For BN (Fmm2), the question is which pressure gives a volume per atom of 8.285 Å³, to within 0.040 Å³. It is answered with LDA calculations in Quantum ESPRESSO 7.5. No settings other than 0, 1, 2, 3 and 4 GPa are available for calculation.

The search starts at 0 GPa, which gives 8.753 Å³. So far the value is too high. It is known that pressure lowers the volume per atom. Accordingly, 1 GPa is tried next and gives 8.494 Å³. From the last two runs, a linear estimate places the target at roughly 1.8 GPa. The run at 2 GPa, the nearest setting, yields 8.302 Å³. That meets the target of 8.285 Å³ within the tolerance, and the search stops after three runs.